# Search over share of Zn replaced by Cd for a target lattice parameter a of Mg3Zn5S8 (Pm)

For Mg3Zn5S8 (Pm), the share of Zn replaced by Cd is sought at which the lattice parameter a equals 6.6818 Å to within 0.0200 Å. The runs were made in UPET 0.3.1 with PET-OMAD-S+D3(BJ). The choice of setting is confined to 0, 20, 60, 80 and 100 %, as runs cannot be performed anywhere else.

A first run was made at 20 %, giving 6.7246 Å. The result is too high. Since one run does not show which way to go, a second run was made at 80 %, giving 6.9376 Å. According to a straight line through the last two points, the target lies at about 8 %. A run at the nearest setting, 0 %, yielded 6.6287 Å. Between the neighbouring settings 0 % and 20 %, the results pass the target of 6.6818 Å, yet neither is within the tolerance. It is estimated by linear interpolation that the target is reached at about 11 %. The closest value obtained is 6.7246 Å, with 20 %.